# Which share of Ta replaced by Nb brings TaS2 (single layer) to the wanted work function

You wanted to know at which share of Ta replaced by Nb TaS2 (single layer) has a work function of 6.02 eV, to within 0.01 eV. I ran PBEsol in the unnamed code at several settings to find out. The setup allows runs at 0, 25, 50, 75 and 100 %, but not at any other setting.

First I tried 75 % and got 6.10 eV.

Too high, but with only one run I couldn't tell which way to move. A second run at 50 % gave 6.05 eV.

A straight line through the last two runs reaches the target at about 35 %. The nearest setting available is 25 %, which gave 6.02 eV.

Since that falls inside the tolerance, no further runs were needed. In total it took three runs.